The search looks among 13 crystals that contain tungsten for one with a density of 8.43 g/cm³, within 0.40 g/cm³. Candidates are calculated one by one with r2SCAN in the unnamed plane-wave code. For each candidate, the mean atomic mass is known in advance:

```
candidate         mean atomic mass (u)
TiW2CN2 (Cm)                     75.93
TiAlWC (P-6m2)                   67.67
Nb3Co6AgW3 (Cm)                  99.36
TiNb5Ru7W (Amm2)                100.27
TiWGeC (R3m)                     79.09
LiWAsO6 (Imma)                   40.19
IrW7 (Pm-3)                     184.89
CrWSi2Ge2 (Amm2)                 72.88
WO2 (Pnma)                       71.95
TiW2N3 (I4/mmm)                  76.26
AgPtW2 (Pmm2)                   167.66
VW3Si6Ge2 (C2/m)                 76.35
TiWC (I-4m2)                     81.24
```

Earlier results for crystals that contain tungsten show that those with a higher mean atomic mass mostly have a higher density. This trend guided the choice of candidates.

First, TiW2N3 is calculated: 12.37 g/cm³. With the value too high, the next candidate is LiWAsO6, with a lower mean atomic mass (40.19 u). It yields 5.06 g/cm³. A straight line through the last two results puts the target at a mean atomic mass of about 56.82 u. TiAlWC comes nearest among those left, at 67.67 u, and gives 8.42 g/cm³. This crystal meets the target of 8.43 g/cm³, so the search stops here.